I search for the pressure that brings the volume per atom of ZrTaSiGe (Pmm2) to 15.853 Å³ ± 0.080 Å³, calculating with PBE in GPAW. Runs are available at 0, 4, 8 and 16 GPa and at no other settings.

My first run is at 0 GPa. It gives 17.552 Å³.

The value so far is too high. Since pressure lowers the volume per atom, I moved to 4 GPa, which gives 17.046 Å³.

The linear estimate from the last two runs is about 13.4 GPa. I run the closest setting, 16 GPa, and get 15.882 Å³.

That is within the tolerance, so the search ends here.